**Al4C3 (R-3m): setting the density by adjusting the pressure**

The question was at which pressure the density of Al4C3 (R-3m) reaches 3.00 g/cm³, to within 0.01 g/cm³. I've tried to answer it with PET-OMat-S calculations in UPET 0.3.1. We can run at 0, 2, 4 and 8 GPa, but not at anything in between or beyond those.

To begin with I did a run at 2 GPa and got 2.97 g/cm³.

So far the value had come out too low. As pressure raises the density, the sensible next step was 8 GPa, and that run gave 3.07 g/cm³.

Drawing a straight line through the last two results gives about 3.8 GPa for the target. The closest setting I could use was 4 GPa, and there the result was 3.00 g/cm³.

That falls within the tolerance, so no further runs were needed.